**Finding a wanted Fermi velocity among crystals that contain iron**

The task is to find, among 12 crystals that contain iron, a crystal whose Fermi velocity is 3.548 ×10⁵ m/s to within 0.100 ×10⁵ m/s. I run optB86b-vdW calculations in VASP for one candidate after another. Before these calculations, I relaxed the crystal structures with PBEsol. I do not need to calculate the mean atomic mass. It is known for all candidates and listed here.

| candidate | mean atomic mass (u) |
|---|---|
| FeNi (P4/mmm) | 57.27 |
| FeNi3 (R-3m) | 57.98 |
| MnFeCoPt (P4mm) | 91.20 |
| NaFeO2 (R-3m) | 27.71 |
| FeCoB2 (Amm2) | 34.10 |
| FeNi (C2/m) | 57.27 |
| MnAl2Fe (P4/mmm) | 41.19 |
| FeNiSe2 (P-3m1) | 68.12 |
| FePd (C2/m) | 81.13 |
| FePt3 (R-3m) | 160.27 |
| Fe3Ni (Cmmm) | 56.56 |
| Fe3Ni (Cu3Au type) | 56.56 |

For crystals that contain iron, earlier results suggest that the Fermi velocity is mostly higher where the mean atomic mass is higher. I let this guide the search.

1. For FeCoB2, the first crystal I calculate, the result is 1.968 ×10⁵ m/s.
2. Too low, so the next candidate should have a higher mean atomic mass. I pick MnFeCoPt, with 91.20 u, which gives 2.752 ×10⁵ m/s.
3. From the last two results, a straight line suggests a mean atomic mass near 149.17 u. I take FePt3, the nearest of those left at 160.27 u, and obtain 4.365 ×10⁵ m/s.

The search ends without a match. The rule that guided it, together with the results so far, places the wanted mean atomic mass between 91.20 u and 160.27 u, and I have no untried candidate in that interval. Of the crystals I computed, MnFeCoPt came closest at 2.752 ×10⁵ m/s.